Among 9 crystals that contain boron, we seek one with a band gap of 0.20 eV within 0.01 eV. The band gap is calculated for one candidate at a time with mBJ in VASP 6.6.1. The crystal structures entering these calculations had been optimized with PBE+D3(BJ). The candidates and their known mean atomic mass are listed as follows.

```json
[
  {"candidate": "GaBAsN (P-6m2)", "mean atomic mass (u)": 42},
  {"candidate": "AlBAsN (P-6m2)", "mean atomic mass (u)": 32},
  {"candidate": "Al4B4AsP3N4 (P-6m2)", "mean atomic mass (u)": 23},
  {"candidate": "AlGa3B4P4N4 (P-6m2)", "mean atomic mass (u)": 29},
  {"candidate": "AlBSbN (P-6m2)", "mean atomic mass (u)": 43},
  {"candidate": "AlGa3B4As4N4 (P-6m2)", "mean atomic mass (u)": 40},
  {"candidate": "Al4B4As3PN4 (P-6m2)", "mean atomic mass (u)": 29},
  {"candidate": "AlBPN (P-6m2)", "mean atomic mass (u)": 21},
  {"candidate": "Al2B2AsPN2 (Pmm2)", "mean atomic mass (u)": 26}
]
```

For crystals that contain boron, prior data suggest that the mean atomic mass and the band gap move in opposite directions: a higher mean atomic mass mostly coincides with a smaller band gap. This relation is used to guide the search.

1. We begin with AlBSbN, for which the band gap comes out as 0.00 eV.
2. This result is too low, so a crystal with a lower mean atomic mass is chosen next: AlBAsN, with a mean atomic mass of 32 u. It gives 0.20 eV.

Its result meets the target of 0.20 eV, so this is the crystal that was looked for.